**Finding the biaxial strain in the (001) plane that gives SrNb2PbO6 (P4/mmm) a chosen in-plane stress**

The goal is to find the biaxial strain in the (001) plane that gives SrNb2PbO6 (P4/mmm) an in-plane stress of 8.6 GPa, within 0.9 GPa. Calculations with r2SCAN in VASP are used for this. The calculations can only be done at -2.4, -1.2, +1.2 and +2.4 %.

A first run is made at −2.4 %. It gives −10.8 GPa. So far the result is too low. Since more stretching needs more tensile stress, the next setting should be +1.2 %. The run with +1.2 % gives 4.3 GPa. A straight line through the last two runs reaches the target at about +2.2 %. The nearest available setting is +2.4 %. It gives 8.1 GPa. This is within the tolerance. The search is complete.